I was looking for one among 14 crystals that contain tin with a band gap of 0.73 eV, to within 0.09 eV. Each candidate was calculated in turn in Quantum ESPRESSO using LDA. I used structures that had been relaxed beforehand with r2SCAN. Each candidate's mean atomic mass was known in advance and is given here.

```
candidate           mean atomic mass (u)
HfSiGeSnO8 (Cmmm)                  43.83
MgSiGeSnN4 (Cm)                    37.47
GaSnTe2 (P4/mmm)                  110.91
MnCo2Sn (Heusler)                  72.88
CdSnAsP (R3m)                      84.25
ScHfSn (P4/nmm)                   114.05
KSnI2Br (Amm2)                     98.30
ZrSi4Ge2SnO16 (Cm)                 30.15
ZrSnPb2O6 (Amm2)                   72.03
GeSn5N8 (F-43m)                    55.59
Si6GeSn2PbC6 (Pm)                  47.36
Ti3Sn (P6_3/mmc)                   65.58
SnC (zinc blende)                  65.36
CaSn2PbO6 (Pmm2)                   58.07
```

For crystals that contain tin, a higher mean atomic mass had mostly gone with a smaller band gap in earlier results. I chose candidates with that in mind.

I started with CaSn2PbO6, which gave 1.29 eV. Since the value was too high, I went for MnCo2Sn, with a higher mean atomic mass of 72.88 u. It came out at 0.00 eV. A linear estimate from the previous two results put the target at a mean atomic mass near 64.50 u. Next was SnC, whose mean atomic mass of 65.36 u was the closest left, and it came out at 0.79 eV. The result was within the tolerance, so the search among the crystals ended here after three runs.